## Setting the pressure to reach a chosen volume per atom in La2ScAlO6 (P4/mmm)

The task is to set the pressure so that the volume per atom of La2ScAlO6 (P4/mmm) is 11.85 Å³, give or take 0.02 Å³. We use r2SCAN calculations in VASP 6.6.1. The runs are limited to 0, 2, 4 and 8 GPa.

We start at 0 GPa. The result is 12.11 Å³. The value so far is too high. We know that pressure lowers the volume per atom. So the next run used 4 GPa. It gave 11.86 Å³. With 4 GPa we get 11.86 Å³, which meets the target. The search is finished after two runs.